Among 15 crystals that contain vanadium, a crystal with a density of 6.68 g/cm³ ± 0.30 g/cm³ is sought. Candidates are calculated one after another using VASP at the PBE level.

The mean atomic mass is known for all candidates, as shown in the table.

```
candidate	mean atomic mass (u)
ZrTiVN3 (P3m1)	38.68
HfTaNbVO8 (Cmm2)	52.61
VW2Si5Ge (Cm)	70.19
Ba2VNiO6 (P4/mmm)	48.03
ZrV3Si4 (Pm)	44.55
VCo2Ni2Si3 (Pm)	46.31
GdV2Ge2 (I4/mmm)	80.88
Hf4VC5 (R-3m)	82.50
NaVO3 (C2/c)	24.39
Hf3VCN3 (Amm2)	80.06
V3CdN (Pm-3m)	55.85
ZrVSiGe (Pmm2)	60.72
V2N (rutile)	38.63
Ta2NbVGe2 (P3m1)	108.50
NaLiVO2 (Cm)	22.57
```

For crystals that contain vanadium, earlier results indicate that the density is mostly higher where the mean atomic mass is higher. The candidates are chosen on this basis.

1. A first calculation for HfTaNbVO8 gave a density of 7.31 g/cm³.
2. To bring the value down, the search moved to a lower mean atomic mass: VCo2Ni2Si3, with 46.31 u, gave 6.56 g/cm³.

The target of 6.68 g/cm³ is thereby met within the tolerance, and this crystal is identified as the one sought.